To find the pressure at which SnTe (CsCl type) attains a volume per atom of 27.3 Å³, within 0.2 Å³, we performed a series of r2SCAN calculations with GPAW. Since runs are possible only at 0, 2, 4 and 8 GPa, the answer is restricted to these values.

The first calculation, at 4 GPa, gives 26.9 Å³. It is known that pressure lowers the volume per atom. As the current result was too low, this pointed to 0 GPa as the next setting, and the run there gave 29.1 Å³. The results at 0 GPa and 4 GPa enclose the target, and a run at 2 GPa, between these two, gives 27.9 Å³. The search ended without a suitable setting. The results for the neighbouring settings 2 GPa and 4 GPa bracket the target of 27.3 Å³, but neither lies within the tolerance. The closer of the two is 4 GPa, at 26.9 Å³, and linear interpolation between them places the target at about 3.2 GPa.